**Selecting from crystals that contain arsenic by estimated Vickers hardness**

The task is to find, among 10 crystals that contain arsenic, a crystal whose estimated Vickers hardness is 6.75 GPa, within 0.09 GPa. Each candidate is calculated in turn with PBEsol as implemented in the unnamed plane-wave code.

Values of the formation energy are already available for all candidates from earlier calculations and are summarized in the following table.

| candidate | structure | formation energy (eV/atom) |
|---|---|---|
| Al2In3As5 | Imm2 | −0.28 |
| AlGaSbAs | Pmm2 | −0.21 |
| Al3In3Sb2As3P | P31m | −0.23 |
| Al3InSbAsP2 | Pmm2 | −0.32 |
| Ga7As6P | R3 | −0.33 |
| Ga3In2As2P3 | R3m | −0.26 |
| AlGa5As3P3 | Pm | −0.38 |
| In5As3P2 | R3m | −0.19 |
| Ga3In2As5 | C2 | −0.26 |
| Ga2InAsP2 | Cc | −0.30 |

Earlier results for crystals that contain arsenic show that those with a higher formation energy mostly have a lower estimated Vickers hardness. This tendency guides the choice among the candidates. For Al3InSbAsP2, the first candidate, the estimated Vickers hardness comes out as 5.36 GPa. The result lies below the target. Moving to a lower formation energy, we calculate AlGa5As3P3 (formation energy −0.38 eV/atom) and find 7.08 GPa. This is too high, so a crystal with a higher formation energy comes next: Ga7As6P, whose formation energy is −0.33 eV/atom. It gives 6.73 GPa. The search thus ends with this crystal, which meets the target within the tolerance.